Using PBE in GPAW, the density of ZnGeO3 (R-3) is calculated at several values of the biaxial strain in the (10-10) plane until it comes to 6.06 g/cm³, within 0.01 g/cm³. Possible runs are restricted to the settings -1, -0.5, 0, +0.5 and +1 %.

At -0.5 % the result is 6.03 g/cm³. Current value: too low. Because stretching a crystal usually lowers its density, the search moves toward -1 %. Result: 6.06 g/cm³. That is close enough to the target 6.06 g/cm³, and the search ends after two runs.